### Search over pressure for a target mean nearest-neighbour distance of CaTiO3 (cubic perovskite)

This search looks for the pressure at which CaTiO3 (cubic perovskite) reaches a mean nearest-neighbour distance of 2.0539 Å, within 0.0009 Å. I ran the calculations with LDA in VASP 6.6.1. I can only run calculations at the following settings: 0, 1.5, 3 and 6 GPa.

The first run, at 0 GPa, gave 2.0640 Å. At this point the result is too high. I know that pressure usually brings the atoms closer together, so the next setting to try is 3 GPa. It gave 2.0544 Å. The result lies within the tolerance of the target, so no further runs are needed.